Among 10 crystals of space group Pmmn, we look for one whose formation energy equals -0.66 eV/atom within 0.10 eV/atom. VASP 6.6.1 calculates the formation energy at the PBEsol level for one candidate at a time. Earlier calculations supply the mean nearest-neighbour distance for every candidate. The table collects these values.

| candidate | mean nearest-neighbour distance (Å) |
|---|---|
| MnCo | 2.399 |
| CrAl2N3 | 2.014 |
| Ta2S5 | 2.256 |
| Na4SeS | 2.832 |
| CuRh | 2.566 |
| Ca2Mg2OF6 | 2.079 |
| Cu3Bi | 2.554 |
| TiW | 2.621 |
| LiTa3O8 | 1.866 |
| NiPd | 2.509 |

Earlier results for crystals of space group Pmmn show that a larger mean nearest-neighbour distance mostly goes with a higher formation energy. This guides the choice of the next candidate. We start with TiW, which gives 0.21 eV/atom. Above target. Next comes MnCo, with a smaller mean nearest-neighbour distance (2.399 Å), and the result is 0.02 eV/atom. That is too high, so the next candidate has a smaller mean nearest-neighbour distance: Ta2S5, at 2.256 Å. It gives -0.67 eV/atom. The result lies within the tolerance, so this is the crystal we look for, found after three runs.